I searched for the pressure at which the lattice parameter a of CsSrBr3 (P1) comes to 5.72 Å, with a tolerance of 0.02 Å, running PET-OMat-S in UPET. I can only run the calculations at 0, 1, 2 and 4 GPa, so the answer has to come from one of those settings.

At 2 GPa the first calculation gives 5.84 Å. So far the value is too high. We know that pressure usually shortens the lattice parameters, so the next setting I tried was 4 GPa. It gave 5.71 Å. That is within the tolerance, so I stopped there.